For ZrSO (P4/nmm), the biaxial strain in the (001) plane is varied until the density is within 0.01 g/cm³ of 5.43 g/cm³. The runs use PET-OMat-S in UPET. The available settings are limited to -1.5, -0.75, 0, +0.75 and +1.5 %.

Starting at +0.75 %, the result is 5.48 g/cm³.
The next run uses +1.5 % and gives 5.43 g/cm³. It was chosen because the value so far is too high and stretching a crystal usually lowers its density.
This is within the tolerance, and the search ends here.